Which share of S replaced by Se gives CaS (rock salt) a longitudinal speed of sound of 5.125 km/s, to within 0.080 km/s? We find out by calculating with PET-MAD-S 1.6+D3(BJ) in UPET. We can only run calculations at 0, 25, 50, 75 and 100 %, so those are the settings we have to work with.

Running first at 25 %, we get 6.128 km/s. We need a lower value but can't tell the direction from one run, so we check 0 %. It gives 6.741 km/s. We take a linear estimate through the last two runs: about 66 %. The nearest available setting, 75 %, gives 5.347 km/s.

Good direction, too short a step. We go further, to 100 %, and get 5.089 km/s. That falls inside the tolerance around the target, and we are done after four runs. Interpolating between our runs, exactly 5.125 km/s lies at about 96.5 %.